This search concerns NbVO4 (Cmmm) and its density. The target is 4.901 g/cm³, with a tolerance of 0.007 g/cm³. The setting to vary is the strain along [010] under uniaxial stress, and the runs use PET-OMat-S in UPET 0.3.1. Calculations are available only at 0, +1, +2 and +3 %.

At +1 %, the first run gives 4.916 g/cm³. The current value is too high. From physics, stretching a crystal usually lowers its density. The search therefore moves to +2 %. This run gives 4.880 g/cm³. No available setting meets the target. The results for +1 % and +2 % lie on either side of 4.901 g/cm³. Both miss the tolerance. The closest is +1 %, which gives 4.916 g/cm³. Straight-line interpolation puts the target at about +1.4 %.